This record covers a search among 13 crystals that contain arsenic for a band gap of 0.54 eV within 0.05 eV. The band gap of each candidate was calculated individually, using G0W0@r2SCAN in VASP. Before these calculations, all structures were relaxed with r2SCAN. For all candidates, the mean atomic mass was available beforehand, as listed below.

```
candidate,structure,mean atomic mass (u)
AsNO,Cc,35.0
Ag6AsPSe8,Pm,86.6
Ga6SbAsP4,C222,61.6
B5SbAs4,R3m,47.5
PtSbAs,P2_13,130.6
Ga4AsP3,R3m,55.8
GaIn2AsP2,Cm,72.7
BeGeAs2,I-42d,57.9
GaAlAs2,P3m1,61.6
Al4AsP3,R3m,34.5
Ga3As2P,I-4m2,65.0
Ag3AsSe4,Pmn2_1,89.3
AlGaIn2As4,R3m,78.3
```

For crystals that contain arsenic, earlier results indicated that the band gap was mostly smaller where the mean atomic mass was higher. The search made use of this.

The search started with B5SbAs4, which gave 1.29 eV. Since the value exceeded the target, Ga3As2P was chosen for its higher mean atomic mass of 65.0 u. The result was 1.97 eV. Against expectation from the mean atomic mass, the result for Ga3As2P moved away from the target. The search was continued. To bring the value down, a higher mean atomic mass was needed. Ag3AsSe4, at 89.3 u, was calculated and returned 0.80 eV. To bring the value down, a higher mean atomic mass was needed. PtSbAs, at 130.6 u, was calculated and returned 0.57 eV. This crystal matched the requirement, and the search ended after four runs.